The minimum direct gap of W4SeS7 (P3m1) is to be brought to 1.45 eV, within 0.01 eV, by adjusting the biaxial strain in the (0001) plane. Each setting is calculated with optB88-vdW using SIESTA. The structures used had previously been relaxed with PBE+D3(BJ). Calculations are available only at the following settings: -1, -0.5, 0, +0.5 and +1 %.

The first setting tried is +1 %, and the value there is 1.34 eV.
The first run was made at a setting at one end of the range, and its value was too low, so only settings on one side remain. The next run therefore uses 0 %, which gives 1.49 eV.
The last two runs, joined by a straight line, point to about +0.27 %. The nearest setting that can be used is +0.5 %, giving 1.42 eV.
The target of 1.45 eV is bracketed by the neighbouring settings 0 % and +0.5 %, but neither result lies within the tolerance. The closest is +0.5 %, which gives 1.42 eV. A linear interpolation between the two results suggests that the target would be reached at around +0.29 %. No setting is therefore selected.